Worked exercise: screening crystals of space group P2_1/c for a given effective hole mass

We searched among 11 crystals of space group P2_1/c for one with an effective hole mass of 2.47 mₑ, within 0.09 mₑ, calculating the effective hole mass of one candidate at a time with rVV10 in the unnamed code. Earlier calculations had given the band gap for every candidate. These values are collected in the following table.

```
candidate,band gap (eV)
C5Br4,1.73
SnH20Se2C8Cl4,2.24
H2SeC4N,2.60
H4CSN2,4.07
Ge2SeS,1.08
ZnSi2H6,2.45
ZnH10C10N2F4,2.61
H3C3S,1.31
H2C4NO,2.98
SnHCl2,2.79
PbHCl2,0.63
```

Among crystals of space group P2_1/c, earlier results showed that the effective hole mass was mostly larger where the band gap was larger. The search followed this trend. A first run was made for ZnH10C10N2F4, giving 4.02 mₑ. Since the last result was too high, a candidate with a smaller band gap was taken. For Ge2SeS (1.08 eV), 0.48 mₑ was obtained. The linear estimate from the last two runs was a band gap of about 1.94 eV. Among the crystals left, C5Br4, at 1.73 eV, was nearest, and its calculation gave 1.54 mₑ. Drawing a straight line through the last two results, we estimated that the target lay at a band gap of about 2.30 eV. The closest remaining candidate was SnH20Se2C8Cl4 (2.24 eV), which gave 2.77 mₑ. After four runs, the search was stopped. The results gathered and the guiding rule placed the band gap of the wanted crystal between 1.73 eV and 2.24 eV, but no remaining candidate had a value there. Of the crystals computed, SnH20Se2C8Cl4 came closest, with 2.77 mₑ.